Search among crystals that contain lithium for a target maximum zone-centre phonon frequency without LO shift

The search covers 10 crystals that contain lithium, with a target maximum zone-centre phonon frequency without LO shift of 365 cm⁻¹ and a tolerance of 10 cm⁻¹. Calculations are made with rev-vdW-DF2 in VASP, one candidate at a time. For each candidate, the volume per atom from previous calculations is shown in the table below.

| candidate | structure | volume per atom (Å³) |
|---|---|---|
| LiIn2Sn | Heusler | 25.1 |
| LiPO3 | R3m | 15.6 |
| LiPO2 | P4mm | 11.1 |
| LiSbO2 | P4mm | 14.6 |
| LiAsO2 | P4mm | 12.2 |
| LiAl3 | Cu3Au type | 16.3 |
| LiBr | I4/mmm | 24.2 |
| CsLiSe | P4/nmm | 28.6 |
| LiBiO2 | P4mm | 14.1 |
| LiCl | I4/mmm | 19.8 |

Earlier results for crystals that contain lithium show that those with a larger volume per atom mostly have a lower maximum zone-centre phonon frequency without LO shift. This is used to guide the choice of candidates.

A maximum zone-centre phonon frequency without LO shift of 470 cm⁻¹ is obtained for LiBiO2, the first candidate. Since the value is too high, LiAl3 is calculated next for its larger volume per atom of 16.3 Å³. The result is 362 cm⁻¹. The search among the crystals ends here, since this one fulfils the condition.